The task is to find the biaxial strain in the (0001) plane at which GeSnSe2 (R-3m) has a density of 6.040 g/cm³. A deviation of 0.006 g/cm³ is allowed. Each run uses PBEsol+SOC in the unnamed plane-wave code. Settings in between cannot be run. The allowed settings are -1, -0.5, 0, +0.5 and +1 %.

The first run is at 0 %. It gives 6.088 g/cm³.
The last result was too high. The next step follows from the fact that stretching a crystal usually lowers its density. We therefore try +0.5 %. The run gives 6.057 g/cm³.
A straight line through the last two runs reaches the target at about +0.77 %. The nearest available setting is +1 %. It gives 6.026 g/cm³.
The settings +0.5 % and +1 % sit next to each other, and 6.040 g/cm³ lies between their results. The tolerance is not met by either. The nearest result is 6.026 g/cm³, from +1 %. A straight line through both results crosses 6.040 g/cm³ at about +0.77 %.